For Mg5Zn3O8 (R3m), the biaxial strain in the (0001) plane is varied until the minimum direct gap reaches 2.425 eV within 0.006 eV. All runs use PBEsol in the unnamed code. Calculations can be performed at -2.25, -1.5, -0.75 and 0 % only.

The initial run is made at 0 % and gives 2.369 eV. With the first run at an end of the range and its value too low, only one direction is left to explore. The workflow continues with -0.75 %: 2.405 eV.

The last two runs define a straight line that meets the target at about -1.17 %. The nearest possible setting, -1.5 %, yields 2.437 eV. Between -1.5 % and -0.75 % the result passes the target of 2.425 eV, but both values stay outside the tolerance and no further setting is available. The best result is 2.437 eV, at -1.5 %. A straight line through the two results reaches the target at about -1.22 %.